**Finding the uniaxial strain along z that gives Na2S (antifluorite) a chosen band gap**

The aim is to find the uniaxial strain along z giving Na2S (antifluorite) a band gap of 2.36 eV, accurate to 0.01 eV. Each run is a PBEsol calculation in the unnamed code. The runs are restricted to -3, -2, -1.5, -1, -0.5, 0, +0.5, +1, +2, +2.5 and +3 %. No other settings can be used.

At +1 %, the first value obtained is 2.39 eV. This is above the target. With only one point, the direction is not yet clear, so we try 0 % next, which gives 2.43 eV.

On a straight line through the two most recent points, the target would be met at about +1.75 %. The closest available setting, +2 %, gives 2.35 eV. This meets the target of 2.36 eV within the tolerance, so no further runs are needed.